Let's find, for LiF (rock salt), the share of F replaced by H at which the band gap is 9.30 eV, allowing 0.30 eV either way. The calculations are done with optB88-vdW in CP2K. For the structures, we used ones already relaxed with PBEsol, a separate method from the one used here. Before guessing, remember that the setting can only be 0, 33.3, 50, 83.3 and 100 %, because those are the runs we are able to do.

Starting with 33.3 %, the result is 6.62 eV. This falls short of the target. One result alone doesn't tell us which way to go, so a second run at 83.3 % follows and gives 4.42 eV. We stepped away from the target there. On the other side, at 0 %, the result is 9.36 eV. That is within the tolerance, so we stop. If we interpolate between the runs, we'd hit exactly 9.30 eV at roughly 0.7 %.